Which of the crystals that contain niobium has the formation energy we need

The question was which of these 9 crystals that contain niobium reaches a formation energy of -2.165 eV/atom, give or take 0.070 eV/atom. I worked through them one by one with PBEsol in the unnamed code. Here are the candidates with their mean atomic mass, which I had beforehand:

```
candidate	mean atomic mass (u)
TiTaNbRu3 (P4mm)	104.16
NbCrAlC (P6_3mc)	45.97
ZrNb3N4 (I4/mmm)	53.25
TiNbO4 (Cm)	34.13
LaMg2NbO6 (Fm-3m)	37.64
TaNb3C2N2 (I4/mmm)	63.96
NbBiO4 (I4_1/a)	60.98
Ti2TaNbN4 (Cmmm)	53.20
NbAlNiRu (P4mm)	69.91
```

For crystals that contain niobium, previous results suggest that a higher mean atomic mass tends to mean a higher formation energy, and I picked candidates accordingly. For NbAlNiRu, my first calculation, I got -0.412 eV/atom. Too high. Next I took TiNbO4, whose mean atomic mass is lower (34.13 u), and got -2.835 eV/atom. A straight line through the last two results puts the target at a mean atomic mass of about 44.02 u. Of the crystals left, NbCrAlC comes nearest (45.97 u), and it gave -0.353 eV/atom. Joining the last two results with a straight line, I expected the target at a mean atomic mass of roughly 37.33 u. So I took LaMg2NbO6 (37.64 u) and got -2.118 eV/atom. So this is the crystal I was looking for, and I stopped after four runs.